Using UPET 0.3.1 with PET-MAD-S 1.6, we calculate the formation energy of 10 crystals that contain boron, one at a time, until one reaches -0.1648 eV/atom within 0.0400 eV/atom.

For each candidate, the volume per atom is already known from earlier calculations:

```
candidate    structure  volume per atom (Å³)
BP         zinc blende                11.700
ZrHfB2          Pmc2_1                13.235
AlInBP3             Cm                18.636
B5As2P3             C2                12.422
Al2InBN4          P3m1                10.537
AlGaBN3           P3m1                 9.236
ScB2            P6/mmm                10.047
AlBPN               Cm                11.866
B4SbAs3          P-43m                14.786
GaInBSb3          Imm2                26.684
```

Earlier results for crystals that contain boron show that those with a larger volume per atom mostly have a higher formation energy, which guides our choice among them. We start with ZrHfB2, which gives -0.8497 eV/atom. The value is too low, and AlInBP3, having a larger volume per atom of 18.636 Å³, is therefore examined. It gives -0.3228 eV/atom. Since the value falls short, we try GaInBSb3, whose volume per atom is larger at 26.684 Å³. It gives 0.1213 eV/atom. After three runs, the search ends without a match. The results so far, together with the rule guiding the search, place the wanted volume per atom between 18.636 Å³ and 26.684 Å³, but none of the untried candidates falls in that range. The closest result was that of AlInBP3, at -0.3228 eV/atom.